Which of 10 crystals that contain niobium has a density of states near the Fermi level of 0.37 states/eV per atom, within 0.03 states/eV per atom, is determined by calculating the density of states near the Fermi level of one candidate at a time with RPBE in Elk 10.4.9. The calculations used structures previously relaxed with PBE.

The table below gives the known mean atomic mass of every candidate.

| candidate | structure | mean atomic mass (u) |
|---|---|---|
| NbGe2 | I4/mmm | 79 |
| NbCo2 | cubic Laves | 70 |
| NbAs2 | I4/mmm | 81 |
| NbAlCo2 | P4/mmm | 59 |
| Nb6PdPt | P4/mmm | 107 |
| NbSi2 | I4/mmm | 50 |
| NbGaCo2 | P4/mmm | 70 |
| TiNbGe2 | Pmm2 | 72 |
| Zr3NbN4 | Cmmm | 53 |
| NbAlC2 | R-3m | 36 |

Within crystals that contain niobium, earlier results associate a higher mean atomic mass mostly with a higher density of states near the Fermi level, which guides the choice.

1. The search begins with NbSi2, which gives 0.31 states/eV per atom.
2. This is below the target, so a crystal with a higher mean atomic mass is taken next: Zr3NbN4, with a mean atomic mass of 53 u. It gives 0.39 states/eV per atom.

With this result the target of 0.37 states/eV per atom is met within the tolerance, and the search among the crystals ends here.